# A search over biaxial strain in the (100) plane for a target volume per atom of Zr2N2O (I4/mmm)

We determine the biaxial strain in the (100) plane for which the volume per atom of Zr2N2O (I4/mmm) equals 17.679 Å³ within 0.020 Å³, and we do so by running PBEsol calculations in SIESTA 5.4.2. Only the settings 0, +1, +2 and +3 % are open to us for calculations.

The first run, at 0 %, gives 17.575 Å³.

So far the result is too low. We know that stretching a crystal usually gives it more volume. This points to +1 %, which yields 17.679 Å³. This lies within the tolerance of the target, so the search ends after two runs.